At which pressure does the change in volume per atom of AlGaIn2N4 (P3m1) reach -1.61 %, within 0.20 %? Calculations with SevenNet-0+D3(BJ) in SevenNet should answer this. The available settings are 3, 6, 9 and 12 GPa, and no others.

The first run, at 6 GPa, gives -3.31 %. That falls short of the target. A second run at 3 GPa should show the direction, and it gives -1.73 %. That is within the tolerance, so the search stops here.